This search addresses the pressure at which MgF2 (rutile) attains a band gap of 7.25 eV (tolerance 0.02 eV), using FLEUR MaX-R8.1 at the PBEsol level. Runs could be performed at 0, 2, 4 and 6 GPa only.

The first run, at 0 GPa, gives 6.88 eV. The value from the first run at an extreme setting was found to be too low, which left settings on one side only. 4 GPa was taken next and gave 7.13 eV. From a straight line through the two most recent results, the target is expected at about 5.9 GPa. At 6 GPa, the nearest available setting, 7.24 eV is obtained. The result falls within the tolerance, and the search was terminated at this point.